# Target uniaxial stress of Na2In2GeS6 (Cc) and the corresponding strain along [001] under uniaxial stress

The task is to find the strain along [001] under uniaxial stress at which the uniaxial stress of Na2In2GeS6 (Cc) reaches -0.6 GPa, to within 0.1 GPa. Calculations with PET-MAD-S 1.6 in UPET are used to answer it. Only the settings -1.6, -0.8, +0.8 and +1.6 % are available for calculation.

The initial run was made at +1.6 % and gave 0.6 GPa. With the current result too high, the search moves to -0.8 %, because more stretching needs more tensile stress. The new value is -0.3 GPa. A straight line through the last two runs suggests -1.60 %. The nearest setting that can be used is -1.6 %, giving -0.6 GPa. This meets the target of -0.6 GPa within tolerance. The search is complete after three runs.